### A crystal with a set band gap among crystals of space group C2/c that contain oxygen

Candidates: 8 crystals of space group C2/c that contain oxygen. Wanted: a band gap of 6.9 eV, tolerance 0.2 eV. The band gap is computed candidate by candidate with HSE06 in VASP.

Table of volumes per atom, one per candidate, from earlier calculations:

| candidate | volume per atom (Å³) |
|---|---|
| Ta2O5 | 12.02 |
| LiInSi2O6 | 11.34 |
| CaPb2O5 | 15.52 |
| CaSi2O5 | 10.07 |
| LaYSi2O7 | 13.84 |
| CaGe2O5 | 11.45 |
| BiO2 | 14.40 |
| CaSn2O5 | 14.14 |

Known trend for crystals of space group C2/c that contain oxygen: as volume per atom rises, band gap mostly falls. The choice of candidates follows this.

The search starts with CaPb2O5, which gives 1.7 eV. The value is too low, so the search moves to a smaller volume per atom. CaSi2O5 has 10.07 Å³, and its result is 6.9 eV. The target was 6.9 eV. This crystal meets it. No further candidates are needed.